## HfTiGe2O8 (Pmm2): finding the strain along [010] under uniaxial stress for a given volume per atom

Search for the strain along [010] under uniaxial stress that brings the volume per atom of HfTiGe2O8 (Pmm2) to 11.305 Å³, within 0.009 Å³. The values are calculated with PBE+D3(BJ) in VASP. The set of possible settings is fixed. It consists of 0, +1, +2 and +3 %.

First run: 0 %, giving 11.182 Å³. Because stretching a crystal usually gives it more volume and the current value is too low, the next setting to try is +1 %. This yields 11.246 Å³. Draw a straight line through the last two results. It meets the target at roughly +1.9 %. Next run: +2 %, giving 11.307 Å³. That meets the tolerance, and the search stops after three runs.